Using Quantum ESPRESSO with PBE, we calculate the formation energy of 11 crystals of four elements one at a time, until one reaches −0.48 eV/atom within 0.09 eV/atom.

The following table gives the mean nearest-neighbour distance for each candidate, as obtained in earlier calculations.

| candidate | structure | mean nearest-neighbour distance (Å) |
|---|---|---|
| ZrTiVN3 | P-3m1 | 2.1404 |
| SrRuSO2 | P4/mmm | 2.2474 |
| La2AlCoO6 | P4/mmm | 2.0651 |
| YSc2InN4 | P4/mmm | 2.2896 |
| CuAg3Br2Cl2 | R-3m | 2.7745 |
| Ti3Co3Si2Ge | P-62m | 2.4178 |
| BaSrTi2O6 | Imm2 | 2.0569 |
| BaMnBiSb | I4/mmm | 3.0931 |
| NaCu4S2O2 | P3m1 | 2.0982 |
| Cr2BiPO6 | R3 | 1.8199 |
| Sr2NbSnO6 | P4/mmm | 2.2067 |

Earlier results for crystals of four elements show that those with a larger mean nearest-neighbour distance mostly have a higher formation energy. We use this to guide the choice of candidates. The first candidate is Sr2NbSnO6, and its formation energy comes out as −2.44 eV/atom. We are below the target, and a crystal with a larger mean nearest-neighbour distance comes next: BaMnBiSb, at 3.0931 Å. Its result is −0.53 eV/atom. This crystal is the one we were looking for, so the search ends here.